## Setting the volume per atom of SiO2 (P3_221) by adjusting the biaxial strain in the (0001) plane

The question here is at which biaxial strain in the (0001) plane the volume per atom of SiO2 (P3_221) reaches 12.978 Å³, to within 0.050 Å³. We answer it with PBEsol calculations in the unnamed plane-wave code. The runs are restricted to -2, -1, 0, +1 and +2 %. No other settings can be used.

We start at 0 %, which gives 12.830 Å³.
The current value is too low. It is known that stretching a crystal usually gives it more volume, so +1 % is the sensible next step. The run at +1 % gives 13.066 Å³.
The target of 12.978 Å³ sits between the values for the adjacent settings 0 % and +1 %, and neither lies within the tolerance. The search therefore stops with no setting found. The best of the two is +1 %, at 13.066 Å³, and linear interpolation suggests the target would be reached at about +0.6 %.